Using PBEsol in VASP, runs on AlN (rock salt) are made at several values of biaxial strain in the (001) plane until the density comes to 4.242 g/cm³, within 0.009 g/cm³. Calculations could be carried out only at the following settings: -3.6, -2.4, -1.2 and 0 %.

A first calculation was made at 0 %. It gave 4.114 g/cm³.
Given that stretching a crystal usually lowers its density, a value that is too low indicates on which side the next setting should lie. Accordingly, −1.2 % was chosen and gave 4.176 g/cm³.
A straight line through the last two runs reaches the target at about −2.5 %. The nearest available setting, −2.4 %, gave 4.239 g/cm³.
This result falls within the accepted tolerance around the target of 4.242 g/cm³. No further setting was tested.